## The mean nearest-neighbour distance of MgO (rock salt) as a function of the pressure

Using GPAW with PBE, we search for the pressure at which the mean nearest-neighbour distance of MgO (rock salt) comes to 2.1197 Å within 0.0010 Å. Runs are only possible at the following settings: 0, 1.5, 3, 4.5 and 6 GPa.

At 0 GPa, the starting point, the result is 2.1272 Å. It is well established that pressure usually brings the atoms closer together. With the current value too high, the sensible next choice is 3 GPa, and it yields 2.1137 Å. From a linear estimate based on the last two runs, the target lies at about 1.7 GPa. Running at 1.5 GPa, the nearest available setting, yields 2.1203 Å. This meets the tolerance, and the search ends here, having taken three runs in total.